Which of 9 crystals that contain aluminium has an elastic constant C11 of 143.18 GPa, within 5.00 GPa? We calculate the elastic constant C11 for one candidate at a time, with PBEsol in the unnamed plane-wave code.

Earlier calculations give the volume per atom of each candidate. The table lists them.

| candidate | structure | volume per atom (Å³) |
|---|---|---|
| AlGaO3 | R3 | 9.525 |
| AlGaBiP | P3m1 | 25.437 |
| Ta2Al5Ru | P4/mmm | 15.412 |
| AlIn4As3P2 | I-4m2 | 25.898 |
| Mg2AlAuTe4 | I-42m | 31.305 |
| Al6Sb2AsP3 | P3m1 | 23.539 |
| Al5GaAs3P3 | P3m1 | 21.572 |
| NbAlPC | P3m1 | 15.840 |
| Al7Sb3As4 | R3m | 25.468 |

Earlier results for crystals that contain aluminium show a pattern. Those with a larger volume per atom mostly have a lower elastic constant C11. This guides the choice of the next candidate.

For AlGaO3, the first candidate, the elastic constant C11 is 411.28 GPa. Too high. AlIn4As3P2 has a larger volume per atom, namely 25.898 Å³, so it comes next. It gives 111.82 GPa. Fitting a straight line to the last two results gives a volume per atom of about 24.183 Å³. So Al6Sb2AsP3 is next, at 23.539 Å³. Its result is 126.16 GPa. A linear estimate points to a volume per atom near 20.739 Å³. The nearest remaining candidate is Al5GaAs3P3, with 21.572 Å³. Its result is 144.46 GPa. So the search has found its crystal. It took four runs.